For Ti2Nb3VN6 (P3m1), the question is which biaxial strain in the (0001) plane gives a mean nearest-neighbour distance of 2.1356 Å, with a tolerance of 0.0010 Å. The runs use PBEsol in VASP. Calculations are available only at 0, +1, +2 and +3 %.

The search begins at +1 %, which gives 2.1297 Å. The value found up to this point is too low. Stretching a crystal usually moves its atoms apart, so the search moves to +3 %, where the result is 2.1417 Å. A straight line through the last two runs reaches the target at about +2.0 %. The nearest available setting is +2 %, which gives 2.1352 Å. This meets the target of 2.1356 Å within the tolerance, which ends the search.